Which strain along [001] under uniaxial stress brings the volume per atom of Si3GeSn2 (Cm) to 24.587 Å³? We accept anything within 0.010 Å³. To find out, we run PBEsol in VASP 6.6.1. There are runs at -2.25, -1.5, -0.75 and 0 %. Those are the only settings we can use.

The search begins at 0 %, which gives 24.783 Å³. The value came out too high. What we know is that stretching a crystal usually gives it more volume. So -1.5 % is the sensible next step. It gives 24.591 Å³. This meets the target 24.587 Å³ within the tolerance. No more runs are needed.